This entry records a search over pressure for Al2Cu (I4/mcm). The target is a bulk modulus of 108 GPa, within 1 GPa, and each run is a PET-OMAD-S calculation in UPET. The available runs cover 0, 1.5, 3 and 6 GPa and nothing in between.

At 6 GPa the result is 129 GPa.

My first run used a setting at one end of the available range, and the value came out too high. That left only the settings on one side. I ran 3 GPa next, and it gave 116 GPa.

A straight line through the last two runs reaches the target at about 1.2 GPa. The nearest setting available is 1.5 GPa, which gives 109 GPa.

This result meets the target within the tolerance, and three runs were enough.